Exercise: at which thickness of a film with (110) faces does the ionisation energy of InSb (zinc blende) reach 4.810 eV, within 0.010 eV? We answer this with calculations using PBE in VASP. Only the following settings can be computed: 4.7, 7, 9.4 and 11.7 Å.

First, a run at 11.7 Å. This gives 4.532 eV. Since the first run sits at the end of the range and gives a value that is too low, only one direction is open. We try 9.4 Å. This gives 4.574 eV. We moved in the right direction but fell short. We go on to 7 Å. The result is 4.599 eV. This is closer, but the target is not yet reached. We go further, to 4.7 Å. There we get 4.805 eV. This is within the tolerance, so the search ends.

Here are the runs from this exercise, listed in the order they were made.

```
thickness (Å)	ionisation energy (eV)
11.7	4.532
9.4	4.574
7	4.599
4.7	4.805
```